At what strain along [001] under uniaxial stress does the band gap of La2Sn2O7 (Fd-3m) reach 2.812 eV, within 0.006 eV? To be settled by PBEsol calculations in the unnamed plane-wave code. Calculations are limited to the settings -3, -2, -1 and 0 %.

Began at 0 % and got 2.845 eV. An end setting was used first and its value is too high. Only one side is left to search, and -1 % comes next, with 2.812 eV. Inside the tolerance, so search finished. Total: two runs.